The density of crystals of space group P4/mmm: a screening

Among 12 crystals of space group P4/mmm, we look for one that reaches a density of 3.53 g/cm³, within 0.20 g/cm³, calculating each candidate with r2SCAN in VASP 6.6.1.

The following table shows the mean atomic mass, known in advance for every candidate.

```
candidate	mean atomic mass (u)
CsHg4As3	145.00
Ba2TiTaO6	59.95
TlAuPd2	153.55
Cr2FeRuN	54.98
CsLaNb2O7	51.78
CaHf2SnO6	61.18
PbSnS2	97.51
BaSrZr2O6	50.34
Li2AlPTe	39.89
GePbSe2	109.44
BaSr2Zr3O9	48.68
LuYMg6	51.21
```

Among crystals of space group P4/mmm, a higher mean atomic mass mostly goes with a higher density, as earlier results show. The search uses this to choose its candidates.

The search starts with CaHf2SnO6, whose density comes out as 7.45 g/cm³.

A lower mean atomic mass should bring the value down, so we try BaSr2Zr3O9 (48.68 u) and find 5.58 g/cm³.

This is too high, so the next candidate has a lower mean atomic mass: Li2AlPTe, with 39.89 u. It gives 3.39 g/cm³.

This crystal is therefore the one the search looks for.